**Screening crystals that contain silicon for a target mean nearest-neighbour distance**

Which of 16 crystals that contain silicon has a mean nearest-neighbour distance of 1.823 Å, within 0.030 Å? The mean nearest-neighbour distance is calculated with PET-OMat-S in UPET, one candidate at a time.

Already available for all candidates is the mean atomic mass:

| candidate | structure | mean atomic mass (u) |
|---|---|---|
| Si9Ge2Sn | Cm | 43.06 |
| ZrHfNbNiSi4 | Pm | 66.71 |
| Ti2VSi | P4/mmm | 43.69 |
| CaZrIr6Si4 | P6/mmm | 116.41 |
| LaAlAu3Si | P2/m | 130.81 |
| TiSi3C4 | P3m1 | 22.52 |
| Pt3IrSi4 | Cm | 111.22 |
| InPdSi | I4mm | 83.11 |
| ZrHf3Si3Ge | Pm | 97.95 |
| Co3PtSi4 | Pm | 60.53 |
| SiGe3O8 | C2/m | 31.16 |
| NiPtRu6Si4 | Pm | 81.04 |
| Si3Pb5 | R3m | 140.03 |
| Ti2Mo2Si3Ge | Pm | 55.56 |
| W2SiGe | P-6m2 | 117.10 |
| SiPbC2 | R3m | 64.83 |

Earlier results show a pattern for crystals that contain silicon. Those with a higher mean atomic mass mostly also have a larger mean nearest-neighbour distance, which guides the next pick.

Pt3IrSi4 is run first and yields 2.422 Å.

Too high, so next is SiGe3O8, with its lower mean atomic mass (31.16 u). It comes out at 1.841 Å.

This crystal is the one looked for, found after two runs.